This search targets a lattice parameter c of 7.3161 Å (within 0.0050 Å) for LaScAl2O6 (P4/mmm) by varying the pressure. All runs use PBEsol in Quantum ESPRESSO 7.5. For this question I was limited to 0, 3, 6 and 9 GPa.

At 0 GPa, the first calculation yields 7.3827 Å. At this point my result was too high. It is known that pressure usually shortens the lattice parameters, so the next setting I chose was 3 GPa, and it yielded 7.3474 Å.

From a linear estimate based on the last two runs, I expect the target near 5.7 GPa. I run the closest available setting, 6 GPa, and obtain 7.3140 Å. The result agrees with 7.3161 Å within the tolerance, which concluded the search. In total I made three runs.